This search looks for the biaxial strain in the (10-10) plane that brings the in-plane stress of Li4ZnIn2Co (R3m) to -1.04 GPa within 0.20 GPa. All runs use PBEsol in the unnamed code. For now, the runs are limited to the settings -1.6, -0.8, +0.8 and +1.6 %.

At -1.6 %, the first result is -1.95 GPa. At present the value is too low. Physics tells us that more stretching needs more tensile stress, so -0.8 % comes next. Its result is -0.94 GPa.

That is close enough to -1.04 GPa, and the search stops after two runs. Between the runs, an interpolation puts exactly -1.04 GPa at about -0.879 %.